To find the share of Se replaced by S that brings the density of Se (P3_121) to 4.98 g/cm³ within 0.20 g/cm³, a series of PBE+D3(BJ) calculations was run in VASP. Calculations are, however, available only at 0, 16.7, 50, 83.3 and 100 %, so the answer must be drawn from these settings alone.

At 100 %, the calculation yields 2.23 g/cm³.

83.3 % is taken next, because the first run, made at the outermost setting, returned a value that was too low and so left only one direction open. The value at 83.3 % is 2.77 g/cm³.

A straight line through the last two runs reaches the target at about 15 %. The nearest available setting is 16.7 %, which gives 4.88 g/cm³.

The target of 4.98 g/cm³ is thereby met to within the tolerance, and the search stops here.